# Screening films that contain oxygen by minimum direct gap

We look for a minimum direct gap of 3.029 eV, within 0.100 eV, among 13 films that contain oxygen. The candidates are calculated one after the other with PBEsol, run in VASP 6.6.1. We start from values found in earlier calculations. The following table gives the mean nearest-neighbour distance for each candidate.

```
candidate       crystal structure                   film  mean nearest-neighbour distance (Å)
MgBeO2(11-20)                P3m1                 10.5 Å                                1.680
ZrO2(001)                       –  8 Å, O at the surface                                1.997
ScTaO4(001)                  P2/c                  7.7 Å                                1.924
CaLi2SiO4(100)              I-42m                  5.0 Å                                1.778
MgSiO3(100)                  C2/m                 12.3 Å                                1.711
Bi2Se2O(100)               P4/nmm                  8.1 Å                                2.469
Mg3Zn2O5(110)              I4/mmm                  4.2 Å                                2.101
LuYO3(11-20)                 P3m1                  3.6 Å                                2.072
Bi2O3(001)                P-42_1c                 11.1 Å                                2.127
Mg3ZnO4(11-20)               R-3m                  6.0 Å                                1.998
AgReO4(001)                I4_1/a                  8.5 Å                                1.873
MgZn3O4(010)                   Cm                  8.1 Å                                1.921
MgZnO2(11-20)                 R3m                  9.7 Å                                1.926
```

Earlier results for films that contain oxygen show that those with a larger mean nearest-neighbour distance mostly have a smaller minimum direct gap. We use this to guide the choice. First in line is Mg3Zn2O5(110). The calculated minimum direct gap is 2.313 eV. The value is below the target. We therefore choose ZrO2(001), which has a smaller mean nearest-neighbour distance of 1.997 Å, and obtain 3.919 eV. A straight line through the last two results puts the target at a mean nearest-neighbour distance of about 2.055 Å. Of the crystals left, LuYO3(11-20) comes nearest, with 2.072 Å. It gives 3.120 eV. This is within the tolerance of the target, so this crystal is the one we were looking for.